**Screening crystals that contain titanium by density of states near the Fermi level**

The question for this part of the work was which of 8 crystals that contain titanium reaches a density of states near the Fermi level of 0.17 states/eV per atom, within 0.01 states/eV per atom. We answered it with WC calculations in GPAW, one candidate after another. We took the crystal structures as relaxed earlier with LDA.

The mean atomic mass of every candidate is already known and is listed in the table below.

| candidate | mean atomic mass (u) |
|---|---|
| Ba2TiNbO6 (P4/mmm) | 51.14 |
| ZrTiN2 (P-6m2) | 41.78 |
| TiTaN2 (P-6m2) | 64.21 |
| HfTi2Fe (P4/mmm) | 82.52 |
| TiTa3C4 (P3m1) | 79.85 |
| Ba2TiSbS6 (P-3m1) | 63.66 |
| TiSiGe (Fdd2) | 49.53 |
| TiMo3C4 (P3m1) | 47.97 |

Since earlier work on crystals that contain titanium found that a higher mean atomic mass usually accompanies a higher density of states near the Fermi level, the candidates were chosen with this in mind.

1. A first calculation, for TiTa3C4, yielded a density of states near the Fermi level of 0.50 states/eV per atom.
2. This is too high, so we turned next to a crystal with a lower mean atomic mass, namely Ba2TiSbS6, whose mean atomic mass is 63.66 u. It gave 0.16 states/eV per atom.

With this result the sought crystal had been found, and no further candidates were examined.